We have 10 crystals that contain gallium and want the one with a density of 7.3 g/cm³, allowing 0.1 g/cm³. The density is calculated with MACE-MPA-0 in MACE for one candidate at a time. Before starting, here is the mean atomic mass of every candidate:

```
candidate,mean atomic mass (u)
AlGa2InAsP3 (Cm),56.14
Ga2Ru (Fddd),80.17
AlGaSe5 (I-4),70.22
AlGa8Ni6 (R-3),62.46
NbAl2Ga (I-4m2),54.15
Sc2Zr2GaIn (P-6m2),76.15
Sc2Nb2Al3GaSb4 (Cm),76.12
Li2GaInS4 (I-4),40.83
La2AlGaS6 (C2/m),56.69
LaGaInNi (Cmmm),95.54
```

To choose the next candidate, we use a trend seen in earlier results for crystals that contain gallium: those with a higher mean atomic mass mostly have a higher density.

Starting with Ga2Ru, we get a density of 9.2 g/cm³. We need a lower result, which points to a lower mean atomic mass. AlGa8Ni6, with 62.46 u, gives 7.3 g/cm³. That is close enough to the target of 7.3 g/cm³, so the search ends with this crystal after two runs.